The task is to find, among 15 crystals of three elements, a crystal with a net spin moment per atom of 1.837 μB, within 0.060 μB. Candidates are calculated one after another with HSE06 in the unnamed plane-wave code.

For each candidate, the density of states near the Fermi level has already been calculated. These values are collected in the following table.

```
candidate          DOS within 0.2 eV of the Fermi level (states/eV per atom)
Fe2NiSn (F-43m)                                                         0.21
CoNiSe2 (R-3m)                                                          0.06
CoNiS2 (R-3m)                                                           0.05
Fe2NiPt5 (I4/mmm)                                                       0.34
Al2CoNi5 (I4/mmm)                                                       0.28
VSnO2 (R-3m)                                                            0.11
Sr2MnO3 (Immm)                                                          0.08
MnCo5Ni2 (I4/mmm)                                                       0.26
CaCo2O6 (P-31m)                                                         0.14
TiAlCu2 (P4/mmm)                                                        0.38
Fe2CoGe (F-43m)                                                         0.59
MnCo2Ge (Heusler)                                                       0.44
MnAlNi2 (Heusler)                                                       0.19
Mn2SiGe (P2_1)                                                          0.41
MnAlCu2 (Heusler)                                                       0.28
```

Among crystals of three elements, a higher density of states near the Fermi level has mostly been found together with a larger net spin moment per atom in earlier results. The search makes use of this.

1. Starting with Fe2NiPt5, the net spin moment per atom is found to be 1.377 μB.
2. Since the value lies below the target, MnCo2Ge follows, with its higher density of states near the Fermi level of 0.44 states/eV per atom. It yields 1.346 μB.
3. Against expectation, the result for MnCo2Ge is further from the target than before. Other factors besides the density of states near the Fermi level must play a role. We continue. Since the value lies below the target, Fe2CoGe follows, with its higher density of states near the Fermi level of 0.59 states/eV per atom. It yields 1.792 μB.

This agrees with the target of 1.837 μB within the tolerance, which identifies the crystal sought after three runs.